Which of 9 crystals of space group R3 has a band gap of 5.49 eV, within 0.10 eV? The band gap is calculated for one candidate at a time, with PBE0 in VASP. These calculations start from structures relaxed with a different method, PBE.

The table below gives the mean atomic mass of each candidate, which is already known.

```
candidate  mean atomic mass (u)
LaSc2AlO6                 35.18
TaNbAg2O6                 58.56
ScAl3O6                   22.19
ScGa3O6                   35.01
LaFeBi2O6                 70.87
MgTi2CdO6                 32.84
LuGaIn2O6                 57.03
ScIn3O6                   48.54
Al3GaO6                   24.67
```

For crystals of space group R3, earlier results link the mean atomic mass and the band gap. A higher mean atomic mass mostly means a smaller band gap. The choice of candidates follows this rule.

The first candidate is ScIn3O6. Its band gap comes out at 4.23 eV.

The value falls short of the target. ScGa3O6, whose mean atomic mass is lower at 35.01 u, is calculated next. It gives 5.45 eV.

This is the crystal we were looking for. No more candidates are needed.